## Finding the right pressure for a chosen band gap in TiNiSi (half-Heusler)

At which pressure does the band gap of TiNiSi (half-Heusler) reach 0.876 eV, give or take 0.004 eV? Calculations with BLYP in SIESTA can answer that. The atomic positions and cell shapes come from an earlier relaxation with PBEsol. Results can be obtained for 0, 5, 10 and 15 GPa and nothing in between.

The first run, at 10 GPa, gives 0.934 eV.

That lies above the target. To see which way to go, a second run is made at 15 GPa, and it gives 0.960 eV.

A straight line through the last two runs reaches the target at about -1.2 GPa. The nearest available setting is 0 GPa, which gives 0.877 eV.

With this result inside the tolerance, the search is complete after three runs.